**Screening of crystals that contain indium for a target minimum direct gap**

The task was to find which of 10 crystals that contain indium has a minimum direct gap of 1.9 eV, within 0.1 eV. The minimum direct gap was calculated for one candidate at a time with LDA in SIESTA.

The table below records the volume per atom of each candidate, as obtained in earlier calculations.

| candidate | structure | volume per atom (Å³) |
|---|---|---|
| AlIn2N3 | P-3m1 | 11.0 |
| Al2InSb3 | I-4m2 | 30.3 |
| LiInSe2 | P-4m2 | 24.9 |
| Sr2VInO6 | Fm-3m | 12.3 |
| Sc2InN3 | I4/mmm | 11.4 |
| InS | Pnnm | 22.2 |
| Sc2GaInN4 | P2/m | 10.9 |
| Zn2Al3InO8 | R-3m | 10.0 |
| AlGaInSb3 | Imm2 | 30.2 |
| YSc2InN4 | P4/mmm | 12.2 |

Among crystals that contain indium, earlier data showed volume per atom and minimum direct gap mostly moving in opposite directions: a larger volume per atom usually meant a smaller minimum direct gap. Candidates were picked accordingly.

1. The search started with LiInSe2, which gave 1.2 eV.
2. Too low. The next candidate, InS, had a smaller volume per atom (22.2 Å³) and gave 1.4 eV.
3. Since the value fell short of the target, Sr2VInO6 was chosen for its smaller volume per atom of 12.3 Å³. The result was 1.8 eV.

This crystal fulfilled the target, 1.9 eV, and the search ended after three runs.